Using PET-MAD-S 1.6 in UPET, I look for the biaxial strain in the (001) plane at which HfTiIr2Si4 (Pm) reaches an in-plane stress of −4.79 GPa, within 0.40 GPa. Runs are available at -2, -1, +1 and +2 % and at no other settings.

My first run is at +2 %. It gives 3.76 GPa. Result so far: too high. It is known that more stretching needs more tensile stress, which points to −1 %. That run gives −2.35 GPa. A linear estimate from the two latest runs gives about −2.2 %. The closest setting I can use is −2 %. It gives −4.83 GPa. That is within the tolerance, so the search ends here.